**Finding the thickness of a film with (110) faces that gives HgTe (zinc blende) a target electron affinity**

At which thickness of a film with (110) faces does the electron affinity of HgTe (zinc blende) reach 4.27 eV, within 0.02 eV? Calculations with PBEsol in Quantum ESPRESSO 7.5 answer this. Calculations are available only at the following settings: 6.9, 9.2, 11.5 and 13.8 Å.

At 6.9 Å, the result is 4.14 eV. The opening run took the outermost setting and fell short of the target. This leaves a single direction open. Moving to 11.5 Å gives 4.46 eV. The results at 6.9 Å and 11.5 Å enclose the target. A run at 9.2 Å gives 4.28 eV. This lies within the tolerance of the target, so the search ends after three runs.